## Finding the biaxial strain in the (111) plane that gives ZrNi5 (F-43m) a target volume per atom

We look for the biaxial strain in the (111) plane at which ZrNi5 (F-43m) has a volume per atom of 12.20 Å³, within 0.02 Å³, and run PET-OMat-S calculations in UPET to find it. For this question, the data set offers runs at -2.4, -1.6, -0.8 and 0 % and nowhere else.

Starting at -0.8 %, the calculation gives 12.33 Å³. So far the result is too high. Because stretching a crystal usually gives it more volume, the next run uses -2.4 % and obtains 12.10 Å³. The last two runs, joined by a straight line, point to about -1.70 %. The closest available setting, -1.6 %, gives 12.21 Å³. This lies within the tolerance, so the search stops.